How pressure controls the density of Ba2Au3Sb3O8 (R32)

For Ba2Au3Sb3O8 (R32), the density depends on pressure. Which value gives 8.81 g/cm³, within 0.04 g/cm³? PBE calculations in Quantum ESPRESSO decide. The choice of settings is fixed. Calculations can be done at 0, 2.5, 5 and 7.5 GPa, and at no other values.

At 5 GPa, the first run gives 8.88 g/cm³. Here the result is too high. It is known that pressure raises the density. Following this, we try 2.5 GPa. It yields 8.69 g/cm³. No setting meets the tolerance. The target of 8.81 g/cm³ lies between the results for 2.5 GPa and 5 GPa, which are neighbours. Neither is close enough. The closest is 5 GPa, with 8.88 g/cm³. A straight line between the two results reaches the target at about 4.1 GPa.